Among 13 crystals that contain niobium, I search for a Young's modulus of 323 GPa within 10 GPa, using PET-OMat-S in UPET for one candidate after another.

For each candidate, the formation energy is available from earlier calculations:

| candidate | formation energy (eV/atom) |
|---|---|
| TaNbMo2 (Heusler) | -0.1360 |
| Nb3V2CN4 (R-3m) | -0.8288 |
| Nb4AlN5 (C2/m) | -0.9915 |
| TaNb3P4 (C2/m) | -0.5724 |
| TaNbB2 (Cc) | -0.7857 |
| NbAl3Mo4 (P4/mmm) | -0.0436 |
| TaNb3B4 (Pm-3m) | -0.6193 |
| Ti2NbPt (Heusler) | -0.5491 |
| Ta2NbC3 (Immm) | -0.6046 |
| TaNbTe8 (P422) | -0.2994 |
| TaNb5N6 (P-62m) | -1.0815 |
| Nb3Co2Mo (Fmm2) | -0.1121 |
| ZrTaNb4N6 (C2/m) | -1.1045 |

In earlier results for crystals that contain niobium, the Young's modulus mostly falls as the formation energy rises, so a higher formation energy points to a lower Young's modulus. I picked candidates on that basis.

Nb3V2CN4 comes first, and its Young's modulus is 255 GPa. The result is too low. I move to a lower formation energy and try Nb4AlN5 (-0.9915 eV/atom), which gives 316 GPa. So this crystal is the one I was looking for, found after two runs.